At what share of S replaced by Cl does Mo3SeS5 (Cm) reach a maximum gap near the Fermi level of 0.73 eV, to within 0.01 eV? I run PBE+D3(BJ) calculations in GPAW to answer that. The available runs cover 0, 6.67, 10 and 20 %, with nothing in between.

My first run is at 6.67 %. It gives 0.66 eV. The value is too low. With only one run I cannot tell the direction, so I try 20 % next and get 0.45 eV. The linear estimate from the last two runs puts the target at about 2.2 %. At 0 %, the closest setting I can use, the value is 0.73 eV. That result is close enough to 0.73 eV, and the search ends after three runs.